The question addressed here is what pressure gives CsHgF3 (cubic perovskite) a lattice parameter a of 4.4755 Å, to within 0.0100 Å. Each step is a calculation with PET-OMAD-S, carried out in UPET. The available settings are limited to 0, 2.5, 5 and 10 GPa.

Starting at 0 GPa, the value obtained is 4.5681 Å.

The current value is too high, and pressure usually shortens the lattice parameters. The search therefore continued with 5 GPa, which produced 4.4565 Å.

As the target is bracketed by 0 GPa and 5 GPa, a calculation at the intermediate setting 2.5 GPa follows, giving 4.5065 Å.

No setting meets the target. The results for the neighbouring settings 2.5 GPa and 5 GPa lie either side of 4.4755 Å, but neither falls within the tolerance. The closer of the two is 5 GPa, at 4.4565 Å, and a straight line between them reaches 4.4755 Å at about 4.0 GPa.